## Finding a match for a given Debye temperature in crystals of two elements

Task: find which of 12 crystals of two elements has a Debye temperature of 608.9 K, within 20.0 K. The Debye temperature is calculated for one candidate at a time, with PET-OMAD-S in UPET 0.3.1. From earlier calculations, the volume per atom of every candidate is known. It is listed below.

```json
[
  {"candidate": "Li7Sn2", "structure": "Cmmm", "volume per atom (Å³)": 17.2},
  {"candidate": "MoSb", "structure": "WC type", "volume per atom (Å³)": 19.1},
  {"candidate": "LiIn3", "structure": "Cu3Au type", "volume per atom (Å³)": 22.4},
  {"candidate": "Ge7C", "structure": "Pmn2_1", "volume per atom (Å³)": 19.7},
  {"candidate": "AlRh", "structure": "CsCl type", "volume per atom (Å³)": 13.1},
  {"candidate": "BaMg2", "structure": "P6_3/mmc", "volume per atom (Å³)": 32.4},
  {"candidate": "ZrAg", "structure": "P4/nmm", "volume per atom (Å³)": 19.4},
  {"candidate": "FeSi", "structure": "CsCl type", "volume per atom (Å³)": 10.2},
  {"candidate": "Si7Ge", "structure": "Pm", "volume per atom (Å³)": 20.3},
  {"candidate": "NbMo", "structure": "P2_1/m", "volume per atom (Å³)": 16.3},
  {"candidate": "NbC", "structure": "rock salt", "volume per atom (Å³)": 11.0},
  {"candidate": "TaC", "structure": "WC type", "volume per atom (Å³)": 11.3}
]
```

The choice follows a trend seen in earlier results. For crystals of two elements, those with a larger volume per atom mostly have a lower Debye temperature.

1. Ge7C is calculated first and gives 343.4 K.
2. The value falls short. A crystal with a smaller volume per atom should help. NbC, at 11.0 Å³, gives 613.9 K.

This is the crystal that was looked for. The search ends after two runs.